**Pressure needed for a chosen lattice parameter b in B3AsPN (Cm)**

For B3AsPN (Cm), I need the pressure that brings the lattice parameter b to 3.04 Å, within 0.01 Å. The runs use MACE-MPA-0 in MACE. Runs are possible at 0, 2.5, 5 and 10 GPa only.

At 0 GPa the result is 3.07 Å. So far the result is too high. I know that pressure usually shortens the lattice parameters. That points to 2.5 GPa, and there I got 3.06 Å. Right way, too small a step. I try 10 GPa, which gives 3.02 Å. From a straight line through the last two runs: about 6.2 GPa. Next run at 5 GPa, the closest I can use. Result: 3.04 Å. This result is within the tolerance, so no further runs are needed.